For TaC (rock salt), the share of Ta replaced by Hf is sought at which the bulk modulus equals 270.45 GPa to within 4.00 GPa. The runs use PET-OMAD-S in UPET. Calculations can be done at 0, 25, 50, 75 and 100 % and at no other setting.

The first run, at 25 %, gives 289.71 GPa. Too high as it stands, the result leaves the direction open, so a second run is made at 75 %, giving 253.71 GPa. A straight line through the last two runs reaches the target at about 52 %. The nearest setting available is 50 %, which gives 267.90 GPa. With this value the target of 270.45 GPa is met, and no further run is needed.